The question is at which thickness of a film with (11-20) faces the density of states near the Fermi level of VN (WC type) reaches 1.084 states/eV per atom, within 0.020 states/eV per atom. We answer it with PBE calculations in Quantum ESPRESSO. For this question, only the settings 4.1, 5.5, 6.9 and 8.2 Å are open to us in the runs.

The first run, at 6.9 Å, gives 0.703 states/eV per atom. This is too low, and one point alone does not tell us which way to move. The second run, at 4.1 Å, gives 1.081 states/eV per atom. With this, the target of 1.084 states/eV per atom is met within the tolerance, and the search stops.